Target: band gap of AlN (wurtzite) equal to 1.10 eV ± 0.20 eV, varying the share of Al replaced by In. Method: mBJ, run in VASP. The geometries were taken from a prior relaxation with PBE. Runs can be performed at 0, 25, 50, 75 and 100 %, and at no other setting.

At 25 % the calculation yields 2.17 eV. Too high. With one point the direction is undetermined, so the next run is at 0 %: 5.15 eV. The previous step went the wrong way. Reversing direction, a run at 50 % gives 1.81 eV. The previous step did not go far enough, so the setting is moved on in the same direction, to 100 %. This gives 0.73 eV. From the last two runs a linear estimate gives about 83 %, so the next run is at 75 %, the nearest setting to it. It returns 1.17 eV. The tolerance is met, and no further runs are needed. The search took five runs.